This part looks for a crystal among 8 crystals that contain phosphorus whose band gap is 1.43 eV, with a tolerance of 0.06 eV. Candidates are calculated one after the other with HSE03, using VASP 6.6.1. The crystal structures used here had been relaxed beforehand with a different method, r2SCAN. Before the search starts, the mean atomic mass of each candidate is known. The values are given below.

```
candidate         mean atomic mass (u)
In5Sb3P2 (Imm2)                 100.13
In5As4P (R3m)                    90.48
Al2AsP (P-4m2)                   39.96
Ga5As4P (R3m)                    67.93
Al5As4P (R3m)                    46.56
Ag3PSe4 (Pmn2_1)                 83.81
AlGaIn3P5 (R3m)                  59.60
Al3GaInP5 (R3m)                  42.04
```

Earlier results for crystals that contain phosphorus show that those with a higher mean atomic mass mostly have a lower value of the band gap. This was used to guide the choice of candidates.

For the first candidate, Ag3PSe4, the calculated band gap is 1.25 eV. Since the result is below the target, a crystal with a lower mean atomic mass is chosen next. This is Ga5As4P, whose mean atomic mass is 67.93 u, and it gives 1.39 eV. This result is close enough to the target of 1.43 eV, so the search ends with this crystal after two runs.